Target: lattice parameter c of PdTe2 (CdI2 type) equal to 5.13 Å, within 0.01 Å. The share of Pd replaced by Pt needed is found from PBEsol calculations in VASP. No settings other than 0, 33.3, 66.7 and 100 % can be run.

The first run is made at 0 %. Result: 5.08 Å. 33.3 % was chosen next, because the first run, made at one end of the range, had given a value that was too low and left settings on only one side. It gave 5.10 Å.

Since the last step fell short, the setting is moved on to 66.7 %, which gives 5.12 Å. This meets the target of 5.13 Å within the tolerance. No further runs were made.

The runs described above are tabulated below in order of execution.

| share replaced (%) | c (Å) |
|---|---|
| 0 | 5.08 |
| 33.3 | 5.10 |
| 66.7 | 5.12 |